### Finding the pressure that gives Ru3Mo3P2 (Pm) the mean nearest-neighbour distance we want

We now use SIESTA and LDA to find out at what pressure the mean nearest-neighbour distance of Ru3Mo3P2 (Pm) comes to 2.4126 Å, allowing a tolerance of 0.0004 Å. Each calculation has to use one of the settings listed here: 0, 2, 4 and 6 GPa.

We begin at 0 GPa, which gives 2.4212 Å. So far the value is too high. Since pressure usually brings the atoms closer together, the next setting to try is 2 GPa, which gives 2.4184 Å.

A linear estimate from the last two runs points to about 6.1 GPa. The nearest setting we can use is 6 GPa, and it gives 2.4128 Å. That falls within the tolerance, and the search is complete.